Runs with CHGNet 0.3.0 in the chgnet package were carried out on Y2O3 (P-42_1c) to find the biaxial strain in the (110) plane that gives a volume per atom of 18.778 Å³, within 0.020 Å³. Runs are possible at 0, +0.8, +1.6 and +2.4 % and at no other settings.

A first run was made at 0 %, giving 18.636 Å³. It is known that stretching a crystal usually gives it more volume. As the current value is too low, +1.6 % is chosen for the next run, and a value of 18.944 Å³ is obtained.

The linear estimate based on the last two runs is about +0.74 %. Since +0.8 % is the nearest available setting, it was chosen, giving 18.791 Å³. This agrees with the target of 18.778 Å³ within the tolerance. The search is therefore completed, after three runs.

The runs reported so far are collected in the following table, in the order in which they were made.

| strain (%) | volume per atom (Å³) |
|---|---|
| 0 | 18.636 |
| 1.6 | 18.944 |
| 0.8 | 18.791 |